## A crystal with a chosen maximum gap near the Fermi level from among antimony-doped crystals

This section follows a search among 12 antimony-doped crystals for a maximum gap near the Fermi level of 1.747 eV, within 0.070 eV, in which the candidates are calculated one at a time with r2SCAN in VASP.

The change in volume per atom of each candidate is already known from earlier calculations and is listed in the following table.

```json
[
  {"candidate": "HfSiC2", "crystal structure": "R3m", "defect": "Sb-doped, +2.25% biaxial strain in the (0001) plane, cell of 28 atoms", "change in volume (%)": 1.224},
  {"candidate": "Al5GaAs2P4", "crystal structure": "Cm", "defect": "Sb-doped, cell of 36 atoms", "change in volume (%)": 2.085},
  {"candidate": "SiC", "crystal structure": "P3m1", "defect": "Sb-doped, cell of 40 atoms", "change in volume (%)": 2.290},
  {"candidate": "Hf3N4", "crystal structure": "I-43d", "defect": "Sb-doped, cell of 28 atoms", "change in volume (%)": 1.743},
  {"candidate": "Al4SeC2S", "crystal structure": "I-4", "defect": "Sb-doped, cell of 64 atoms", "change in volume (%)": 0.996},
  {"candidate": "Cd3HgSe2S2", "crystal structure": "Pmm2", "defect": "Sb-doped, cell of 32 atoms", "change in volume (%)": 1.892},
  {"candidate": "Ga7Te10", "crystal structure": "R32", "defect": "Sb-doped, cell of 34 atoms", "change in volume (%)": -0.135},
  {"candidate": "CaCd2P2", "crystal structure": "P-3m1", "defect": "Sb-doped, cell of 30 atoms", "change in volume (%)": 0.191},
  {"candidate": "Al4GaInAs6", "crystal structure": "C222", "defect": "Sb-doped, cell of 24 atoms", "change in volume (%)": 2.227},
  {"candidate": "SiGe5N8", "crystal structure": "Pm", "defect": "Sb-doped, cell of 28 atoms", "change in volume (%)": 3.839},
  {"candidate": "Ge4Te3Se", "crystal structure": "Pm", "defect": "Sb-doped, cell of 32 atoms", "change in volume (%)": 0.367},
  {"candidate": "LiPF6", "crystal structure": "R-3", "defect": "Sb-doped, cell of 32 atoms", "change in volume (%)": 5.890}
]
```

For antimony-doped crystals, earlier results suggest a simple guide: a larger change in volume per atom usually comes with a larger maximum gap near the Fermi level. The choice of candidates follows this rule.

Taking Sb-doped Hf3N4 as the first candidate, we obtain a maximum gap near the Fermi level of 0.452 eV. Being too low, this points towards a larger change in volume per atom. The candidate Sb-doped SiGe5N8, with a change in volume per atom of 3.839 %, gives 2.111 eV. Being too high, this points towards a smaller change in volume per atom. The candidate Sb-doped SiC, with a change in volume per atom of 2.290 %, gives 2.127 eV. That Sb-doped SiC moves the result away from the target runs against the rule of thumb and indicates that more than the change in volume per atom is involved. The search continues from here. Since the result exceeds the target, we turn to a smaller change in volume per atom and take Sb-doped Al5GaAs2P4, with 2.085 %, which gives 1.742 eV. This is the crystal that was sought, and the search ends here.